# Finding the strain along [0001] under uniaxial stress at which Ga3InTe2Se2 (P3m1) reaches a target transverse strain

Which strain along [0001] under uniaxial stress gives Ga3InTe2Se2 (P3m1) a transverse strain of −0.21 %, to within 0.02 %? This is determined by calculations with PBE+D3(BJ) in the unnamed plane-wave code. The available settings are -2, -1, +1 and +2 %, and runs at any other setting are not possible.

The search begins at +1 %, which gives −0.14 %.

A crystal that is stretched in one direction usually shrinks across it. With the value too high, +2 % is the next setting, and it yields −0.26 %.

The search ends without a match. Interpolating linearly between +1 % and +2 % puts −0.21 % near +1.6 %, but no available setting lies there. +2 % comes closest, at −0.26 %.